Target: an elastic constant C13 of 35.24 GPa within 5.00 GPa. Candidates: 12 crystals that contain carbon. Calculations: PET-OMat-S, UPET, one at a time.

The table lists the formation energy of each candidate as obtained in earlier calculations.

| candidate | structure | formation energy (eV/atom) |
|---|---|---|
| Na4Ca2CS2 | P4/mmm | -0.2564 |
| TaNbC2 | P4/mmm | -0.5826 |
| Hf2TiNb2C5 | I4mm | -0.7906 |
| Si5GeSnC5 | P3 | 0.1024 |
| HfTi3WC5 | R3m | -0.7206 |
| Mn6AlAgC2 | P4/mmm | -0.0976 |
| CrMoC2 | P4/mmm | 0.1338 |
| Zr2NbCN2 | P3m1 | -1.3462 |
| ScTaC2 | R-3m | -0.7361 |
| TiTaSiC | R3m | -0.5944 |
| YNbCS | R3m | -0.9860 |
| Cr2Cu2C | P4/mmm | 0.5239 |

Trend for crystals that contain carbon from earlier results: higher formation energy, mostly lower elastic constant C13. The candidates are chosen accordingly.

Starting with Hf2TiNb2C5, the elastic constant C13 comes out as 110.67 GPa. The result exceeds the target. Next: Si5GeSnC5, whose formation energy is higher (0.1024 eV/atom). Result: 38.24 GPa. This crystal is the one sought, and the search ends.